# Share of Zn replaced by Mg needed for a given Poisson's ratio in LiZnAs (half-Heusler)

The aim is to find the share of Zn replaced by Mg at which LiZnAs (half-Heusler) has a Poisson's ratio of 0.1963, within 0.0006. Method: PBEsol in VASP. The search is limited to 0, 25, 50, 75 and 100 %, as runs at other settings are not possible.

Starting at 0 % gives 0.2074.

Starting at the extreme setting left a value that is too high. Every remaining setting lies on one side. The next run uses 25 % and gives 0.2071.

Still short of the target after a step in the right direction. At 50 % the result is 0.2046.

The last step went the right way but not far enough. At 100 %, further on, the result is 0.1963.

The target is met at 100 %, with 0.1963.